**Search for a specified degree of spin polarisation near the Fermi level among crystals that contain titanium**

The objective is to find, among 13 crystals that contain titanium, a crystal whose degree of spin polarisation near the Fermi level is 16.61 % within 4.00 %. Each candidate is calculated separately with PBEsol in VASP. For each candidate, the mean nearest-neighbour distance is already known from previous calculations and is listed below.

| candidate | structure | mean nearest-neighbour distance (Å) |
|---|---|---|
| TiRuPb2O6 | I4/m | 2.100 |
| Ti3Mn3InP | Amm2 | 2.494 |
| LaTiAl2O6 | P4/mmm | 1.972 |
| Gd2TiN3 | Immm | 2.255 |
| Ti2Co2SiGe | P-6m2 | 2.458 |
| Cs2TiInH6 | Fm-3m | 2.211 |
| TiV2RuO6 | R3 | 1.954 |
| Ti4FeNiIr2 | R-3m | 2.604 |
| TiVCd3Cu3 | P4mm | 2.596 |
| TiCo3 | I4/mmm | 2.506 |
| ZrTi2VN4 | P2/m | 2.110 |
| TiTa2VGe4 | P2/m | 2.535 |
| BaTiCuH6 | F-43m | 1.940 |

The selection relies on a trend seen in earlier results for crystals that contain titanium: those with a larger mean nearest-neighbour distance mostly have a lower degree of spin polarisation near the Fermi level. A first calculation, for Cs2TiInH6, gives 99.99 %. Since the result exceeds the target, the next candidate should have a larger mean nearest-neighbour distance. This is Ti4FeNiIr2 (2.604 Å), which gives 18.99 %. This crystal matches the target of 16.61 % within the tolerance. The search ends after two runs.